### Finding the biaxial strain in the (001) plane that gives FeCoN2 (P-4m2) a chosen mean nearest-neighbour distance

Here we look for the biaxial strain in the (001) plane at which the mean nearest-neighbour distance of FeCoN2 (P-4m2) equals 1.8330 Å, within 0.0007 Å, based on PBE calculations in CP2K. Runs are available only at the following settings: 0, +0.8, +1.6 and +2.4 %.

The first run, at 0 %, gives 1.8272 Å. So far the result is too low. It is known that stretching a crystal usually moves its atoms apart, which points the search toward +0.8 %. That run gives 1.8308 Å. A linear estimate based on the last two runs suggests +1.29 %. Since +1.6 % is the nearest setting available, that is where the next run goes. It gives 1.8345 Å. The search ends without a match. Settings +0.8 % and +1.6 % are neighbours, and the target of 1.8330 Å falls between their results, yet both miss the tolerance. The nearer one is +1.6 %, which gives 1.8345 Å. Drawing a straight line between the two results puts 1.8330 Å at roughly +1.28 %.